At which pressure does the mean nearest-neighbour distance of B2AsN (P-4m2) reach 1.773 Å, within 0.001 Å? PET-OMat-S calculations in UPET are used to find out. Runs are available only at 0, 3, 6 and 9 GPa.

A first calculation at 9 GPa yields 1.764 Å.

The result so far is too low. Since pressure usually brings the atoms closer together, the next run uses 6 GPa, which gives 1.773 Å.

This is within the tolerance, and the search ends.